Using VASP 6.6.1 with PBE, 10 films with (0001) faces are screened one at a time for a surface energy of 2.195 J/m², within 0.070 J/m². Earlier calculations give the mean nearest-neighbour distance for every candidate, as listed below.

```
candidate       crystal structure    film  mean nearest-neighbour distance (Å)
Lu(0001)                      hcp  10.9 Å                               3.3695
FeCo2(0001)             CdI2 type  12.3 Å                               2.4899
Cu(0001)                      hcp  19.1 Å                               2.5589
K3P(0001)                P6_3/mmc   5.1 Å                               3.4236
Lu2O3(0001)                 P-3m1  17.3 Å                               2.2205
Mn3Sn(0001)              P6_3/mmc   6.5 Å                               2.7004
WSi2(0001)                 P6_222  11.1 Å                               2.5063
Fe3Ni2(0001)                 R-3m   8.2 Å                               2.3482
Fe4CoNi2(0001)               R-3m  17.2 Å                               2.3882
Zn(0001)                      hcp   4.9 Å                               2.6325
```

Earlier results for films with (0001) faces show that those with a larger mean nearest-neighbour distance mostly have a lower surface energy. This guides the choice of candidates. Mn3Sn(0001) was calculated first and gives 1.548 J/m². Too low. Moving to a smaller mean nearest-neighbour distance, the next candidate is Fe3Ni2(0001) (2.3482 Å), which gives 2.226 J/m². Since this crystal fits, the search stops after two runs.